### Determination of the biaxial strain in the (110) plane that yields a target band gap in Lu2CdSe4 (spinel)

The aim is to identify the biaxial strain in the (110) plane for which Lu2CdSe4 (spinel) exhibits a band gap of 1.38 eV within 0.01 eV. The calculations employ HSE06@PBE as implemented in GPAW. Structural relaxation preceded the present calculations and was carried out with PBEsol. The set of settings at which runs were possible comprises 0, +0.5, +1 and +1.5 % and no others.

The first run, at 0 %, gives 1.48 eV. A result that is too high at the outermost setting leaves only one direction open. The subsequent run therefore used +0.5 %, for which the value was 1.45 eV. From a linear estimate through the last two points, the target is expected near +1.67 %. We therefore run at +1.5 %, the closest available setting, and obtain 1.38 eV. The value thus meets the target of 1.38 eV within the stated tolerance, and the search ends here after three runs.